**Biaxial strain in the (0001) plane as a handle on the density of TaNbMn2Ru4 (R-3m)**

I looked for the biaxial strain in the (0001) plane that brings the density of TaNbMn2Ru4 (R-3m) to 11.413 g/cm³, within 0.020 g/cm³, using PBE in VASP 6.6.1. We can only run at -3, -2, -1 and 0 %, which means the closest match among those is the best we can report.

At 0 %, the first calculation comes out at 11.009 g/cm³. The current value is too low, and stretching a crystal usually lowers its density. That makes -1 % the sensible next step. It gave 11.146 g/cm³. Going by a straight line through the previous two points, the target should be near -2.9 %. At -3 %, the nearest setting on offer, the result is 11.403 g/cm³. This one is inside the tolerance, which ends the search.